# How we picked a crystal by its effective electron mass from crystals of four elements

The search ran over 14 crystals of four elements, looking for an effective electron mass of 1.12 mₑ within 0.04 mₑ. Candidates were calculated one after another with r2SCAN in VASP 6.6.1. From earlier calculations we already had the minimum direct gap of each candidate, listed below.

```
candidate,minimum direct gap (eV)
LaScB2S6 (R-3),2.42
Li2TiTeO6 (R3),3.32
Al5InSb5As (Cm),0.96
Al3Ga3Sb2As4 (Cm),1.05
Sc2In2N3F3 (C2),2.38
InAu2BiO4 (P-3m1),1.69
AlInCu2S4 (P-3m1),1.56
YNbNi2Sn2 (R3m),0.95
AlIn4As3P2 (R3m),0.61
Zn2AlPN4 (I-4),4.03
LiAlC2O6 (R-3),6.01
LaTiNO2 (I2_12_12_1),1.67
Sr2TiPbO6 (Amm2),2.21
Zr2HfPb3S9 (Cmmm),1.27
```

The choice was guided by earlier results for crystals of four elements, where those with a larger minimum direct gap mostly also had a larger effective electron mass.

1. The search began with AlInCu2S4, at 0.35 mₑ.
2. With the result below the target, we chose Li2TiTeO6, which had a larger minimum direct gap at 3.32 eV, and got 0.97 mₑ.
3. Going by a straight line through the two latest results, we wanted a minimum direct gap near 3.75 eV. That pointed to Zn2AlPN4, with 4.03 eV, which gave 0.35 mₑ.
4. For Zn2AlPN4 the value went the wrong way, which showed that minimum direct gap did not tell the whole story. The search continued. With the result below the target, we chose LiAlC2O6, which had a larger minimum direct gap at 6.01 eV, and got 1.13 mₑ.

So this crystal was the one, and the search ended.